The task is to find, among 12 crystals of two elements, a crystal whose mean nearest-neighbour distance is 2.841 Å, allowing a deviation of 0.020 Å. We calculate the candidates one after another with r2SCAN+SOC in the unnamed code. Before we begin, we collect the known values of mean atomic mass for all candidates in a table.

```
candidate    structure  mean atomic mass (u)
PdRu             P-3m1                103.75
TiW3             Fm-3m                149.85
Nb2Mo           I4/mmm                 93.92
V2Mo            I4/mmm                 65.94
CdO           wurtzite                 64.20
PdTe         NiAs type                117.01
AuSn         rock salt                157.84
PtSn         NiAs type                156.90
BeTe       zinc blende                 68.31
Nb8Sn           I4/mmm                 95.77
ZnAu            P4/nmm                131.18
InAu            P4/nmm                155.89
```

To choose among the candidates, we can draw on earlier results for crystals of two elements. In these, crystals with a higher mean atomic mass mostly have a larger mean nearest-neighbour distance.

To begin with, we calculate PdTe and find a mean nearest-neighbour distance of 2.810 Å. We are below the target, so we look for a higher mean atomic mass. The choice falls on ZnAu, with 131.18 u, which gives 2.635 Å. The value for ZnAu lies further from the target than before, so the mean atomic mass cannot be the only consideration. We nevertheless continue with the search. Since the value is too low, the next candidate should have a higher mean atomic mass. We take AuSn (157.84 u) and find 2.834 Å. Since the value lies within the tolerance, this is the crystal we set out to find. In total the search required three runs.